The aim is a mean nearest-neighbour distance of 2.8119 Å (tolerance 0.0040 Å) for Sb2TeS2 (I4/mmm), to be reached by varying the pressure. Calculations use r2SCAN in VASP. The accessible settings are restricted to 0, 2, 4 and 8 GPa.

We start at 8 GPa and obtain 2.7732 Å.

2 GPa is chosen next because the value is too low and pressure usually brings the atoms closer together. This run gives 2.8305 Å.

A linear estimate from the last two points places the target near 3.9 GPa. We run the closest setting, 4 GPa, and obtain 2.8092 Å.

The search is complete after three runs, since this value matches the target within the tolerance.

The runs, in the order carried out, are collected in the following table.

```
pressure (GPa),mean nearest-neighbour distance (Å)
8,2.7732
2,2.8305
4,2.8092
```